The lattice parameter c of BiSbTe3 (R3m) was to be brought to 29.54 Å, within 0.10 Å, by choice of the share of Te replaced by Se. The runs used LDA in GPAW 26.7.0. No runs were possible between or beyond the listed settings, which were 0, 33.3, 66.7 and 100 %.

A first run at 66.7 % gave 28.28 Å.
The value was too low. With only one run, the direction was unknown, so a second run followed at 100 %, giving 27.68 Å.
This moved away from the target, so the search turned to the other side, at 33.3 %, which gave 28.82 Å.
Still short of the target after a step in the right direction, the search continued to 0 %. It gave 29.60 Å.
This was within the tolerance, and the search ended after four runs.
The runs, interpolated, placed an exact 29.54 Å near 2.6 %.